This search runs through 10 point defects in crystals that contain scandium, one calculation at a time, until one has a defect formation energy of 3.616 eV, within 0.400 eV. All calculations use PET-OMAD-S in UPET.

Earlier calculations already provide the outward shift of the neighbours of each candidate, as listed below.

```
candidate  crystal structure                                                                       defect  mean outward shift of neighbours (Å)
YScIn2N4                R-3m                                           Sc-on-Y antisite, cell of 32 atoms                                 -0.07
Sc5Ta5Ge6                 Pm                                   Sc vacancy (site 4 of 4), cell of 31 atoms                                 -0.01
ScPdSb          half-Heusler                                                 Sc vacancy, cell of 23 atoms                                  0.04
ScBiTe2Se                  –                  Te vacancy (next to 1 Bi and 2 Sc), sheet, cell of 19 atoms                                 -0.01
YSc2N3                 P-3m1                                                  Y vacancy, cell of 35 atoms                                  0.16
ScN                rock salt                                                 Sc vacancy, cell of 53 atoms                                  0.13
YSc5N6                 P-3m1                                   Sc vacancy (site 3 of 3), cell of 35 atoms                                  0.16
ScC                rock salt                                                 Sc vacancy, cell of 53 atoms                                  0.15
ScInCu2O4              P-3m1  Sc-on-In antisite, −1% biaxial strain in the (0001) plane, cell of 32 atoms                                 -0.05
ScTaC2                  Pmmn                                                 Sc vacancy, cell of 31 atoms                                  0.05
```

In earlier results for point defects in crystals that contain scandium, the outward shift of the neighbours and the defect formation energy have mostly risen together, so that a larger outward shift of the neighbours meant a higher defect formation energy. The search follows this trend.

We start with the Sc vacancy in ScN. Its defect formation energy is 9.089 eV. Too high, so we move to a smaller outward shift of the neighbours. The choice is the Sc vacancy in ScPdSb, whose outward shift of the neighbours is 0.04 Å, and its result is 3.601 eV. The target of 3.616 eV has now been reached closely enough, and this crystal ends the search after two runs.